Finding the right strain along [0001] under uniaxial stress for a chosen mean nearest-neighbour distance in TlIr2Pb2 (P-3m1)

The aim is to find the strain along [0001] under uniaxial stress that gives TlIr2Pb2 (P-3m1) a mean nearest-neighbour distance of 2.8117 Å, within 0.0040 Å. This is worked out with a series of calculations using PBEsol in the unnamed plane-wave code. The choice is limited to the settings that can actually be calculated, namely -1.2, 0, +1.2 and +2.4 %.

We start at +2.4 % and get 2.8415 Å.

With the current value too high, we can use a simple physical fact. Stretching a crystal usually moves its atoms apart. Following this, the search moves to +1.2 % and obtains 2.8243 Å.

A straight line through the last two runs reaches the target at about +0.3 %. The nearest available setting is 0 %, which gives 2.8029 Å.

Neither 0 % nor +1.2 % works. These neighbouring settings give results on either side of the target of 2.8117 Å, but both fall outside the tolerance. The best we can do is 0 %, which gives 2.8029 Å, while a straight line between the two results crosses the target at about +0.5 %.